At which strain along [110] under uniaxial stress does the uniaxial stress of Pt6PbSb (P4/mmm) come to -0.96 GPa? The tolerance is 0.20 GPa. To answer this, I ran RPBE calculations in SIESTA. We were limited to runs at -1.5, -0.75, +0.75 and +1.5 %.

The search begins at -0.75 %. Here the result is -0.61 GPa. So far the result is too high. Since more stretching needs more tensile stress, the next setting should be -1.5 %. The run with -1.5 % gives -1.54 GPa. No setting meets the target of -0.96 GPa. It falls between the results for -1.5 % and -0.75 %, which are neighbours. Both results miss the tolerance. The best choice is -0.75 %, which gives -0.61 GPa. Linear interpolation puts the target at about -1.03 %.